### Finding a crystal with a chosen maximum zone-centre phonon frequency without LO shift among crystals of space group Pnma

Which of 12 crystals of space group Pnma had a maximum zone-centre phonon frequency without LO shift of 454.22 cm⁻¹, within 20.00 cm⁻¹? To find out, we calculated the maximum zone-centre phonon frequency without LO shift of one candidate at a time, using PBEsol in the unnamed code. Earlier calculations had given us the mean nearest-neighbour distance for each candidate. The table below lists them.

<table>
<tr><th>candidate</th><th>mean nearest-neighbour distance (Å)</th></tr>
<tr><td>ZrPtSi</td><td>2.564</td></tr>
<tr><td>LaYSe3</td><td>2.820</td></tr>
<tr><td>TiSi</td><td>2.468</td></tr>
<tr><td>BaF2</td><td>2.606</td></tr>
<tr><td>YCuS2</td><td>2.363</td></tr>
<tr><td>BaBr2</td><td>3.237</td></tr>
<tr><td>PbCl2</td><td>2.848</td></tr>
<tr><td>LaLuSe3</td><td>2.779</td></tr>
<tr><td>Sc2Se3</td><td>2.722</td></tr>
<tr><td>GeF2</td><td>1.955</td></tr>
<tr><td>RbTlTe</td><td>3.307</td></tr>
<tr><td>La3NbO7</td><td>2.147</td></tr>
</table>

Among crystals of space group Pnma, a larger mean nearest-neighbour distance had mostly gone together with a lower maximum zone-centre phonon frequency without LO shift in earlier results. This pattern helped us decide which candidate to try.

The first candidate was LaYSe3, and its maximum zone-centre phonon frequency without LO shift came out as 209.82 cm⁻¹. Too low. We moved to a crystal with a smaller mean nearest-neighbour distance and chose TiSi, at 2.468 Å. Its result was 464.58 cm⁻¹. That was close enough, and we had found the crystal we were after.